Target minimum optical phonon frequency: a search among crystals that contain phosphorus

Which of 9 crystals that contain phosphorus has a minimum optical phonon frequency of 81.82 cm⁻¹, within 2.00 cm⁻¹? The minimum optical phonon frequency is calculated for one candidate at a time, with SevenNet-0 in SevenNet. Already available for all candidates: the mean atomic mass.

```
candidate         mean atomic mass (u)
AlGa4P5 (Cm)                     46.07
Mg3P2 (P-3m1)                    26.97
Y3ZnTlP4 (P-43m)                 73.37
AlGa2AsP2 (Cm)                   50.55
B2PN (P3m1)                      16.65
Ga8Sb3As2P3 (Pm)                 72.86
Al3Ga2P4N (Cm)                   35.83
LaCrPO (P4/nmm)                  59.47
AlMo4P2C (P-3m1)                 60.59
```

Guide for this search: among crystals that contain phosphorus, those with a higher mean atomic mass mostly have a lower minimum optical phonon frequency. This comes from earlier results. Candidate 1 is Mg3P2. The calculated minimum optical phonon frequency is 100.49 cm⁻¹. That is too high. Next comes a crystal with a higher mean atomic mass: Al3Ga2P4N, at 35.83 u. It gives 86.76 cm⁻¹. The value is too high, so the search moves to a higher mean atomic mass. AlGa4P5 has 46.07 u, and its result is 82.68 cm⁻¹. Done. AlGa4P5, with 82.68 cm⁻¹. Total: three runs.